# Finding the biaxial strain in the (0001) plane at which KNbO3 (R3m) reaches a set band gap

We look for the biaxial strain in the (0001) plane that brings the band gap of KNbO3 (R3m) to 2.352 eV, within 0.009 eV, calculating each setting with WC in GPAW. These calculations start from structures that had already been relaxed with PBE. The settings available for the runs are -0.8, 0, +0.8 and +1.6 %, and no others.

We start at 0 % and get 2.409 eV. That is too high. One run does not show which way to go, so a second run follows at +0.8 %. It gives 2.471 eV. From the last two runs, a linear estimate points to −0.74 %. Rounding to the nearest available setting, we run at −0.8 % and obtain 2.349 eV. That is within the tolerance, and the search ends after three runs.